Finding the strain along [111] under uniaxial stress that gives BeTe (zinc blende) the wanted density

We looked for the strain along [111] under uniaxial stress at which the density of BeTe (zinc blende) comes to 4.91 g/cm³, give or take 0.01 g/cm³. All runs were done with PW91 in VASP. Keep in mind that results exist only at -2, -1, 0, +1 and +2 %.

The first run, at +1 %, gives 4.94 g/cm³. The value so far is too high. Since stretching a crystal usually lowers its density, the next setting to try is +2 %, which gives 4.91 g/cm³. It is within the tolerance, so the search is done after two runs.